**Finding the pressure that gives NbGa3 (I4/mmm) the wanted maximum zone-centre phonon frequency without LO shift**

Task: find the pressure at which the maximum zone-centre phonon frequency without LO shift of NbGa3 (I4/mmm) reaches 280 cm⁻¹, within 3 cm⁻¹. We answer this with MACE-MPA-0 calculations in MACE. Only the settings 0, 5, 10 and 15 GPa can be used for the runs.

We start at 15 GPa. The result is 296 cm⁻¹. The result of the first run, at an end setting, is too high. This leaves settings on one side only. So 10 GPa is the next choice. It gives 279 cm⁻¹. This is close enough to 280 cm⁻¹. We stop after two runs.